Screening of crystals that contain iridium for a given volume per atom

We sought the crystal among 11 crystals that contain iridium whose volume per atom is 19.07 Å³, within 0.20 Å³. The volume per atom was calculated for one candidate at a time with optB86b-vdW in VASP. The candidates and their known mean atomic mass are listed below.

| candidate | structure | mean atomic mass (u) |
|---|---|---|
| CuAgIrRu | P3m1 | 116 |
| LaIr2 | cubic Laves | 174 |
| ScIr3 | Cu3Au type | 155 |
| Pt3IrSi4 | Pm | 111 |
| SrIr2 | cubic Laves | 157 |
| AlIr | CsCl type | 110 |
| Ir2P | antifluorite | 138 |
| CuPtIrRu | P3m1 | 138 |
| TiIr7 | Fm-3m | 174 |
| LaIr3Pb2 | P6/mmm | 188 |
| IrRu | C2/m | 147 |

In earlier results for crystals that contain iridium, crystals whose mean atomic mass is higher mostly have a larger volume per atom. We rely on this trend when selecting candidates.

1. ScIr3 was calculated first and gave a volume per atom of 15.12 Å³.
2. To raise the result, the next candidate needed a higher mean atomic mass. LaIr3Pb2, with 188 u, gave 21.30 Å³.
3. Since the value was above the target, we chose a crystal with a lower mean atomic mass. The choice was LaIr2, at 174 u, which gave 19.02 Å³.

It is therefore the crystal that was looked for. The search required three runs.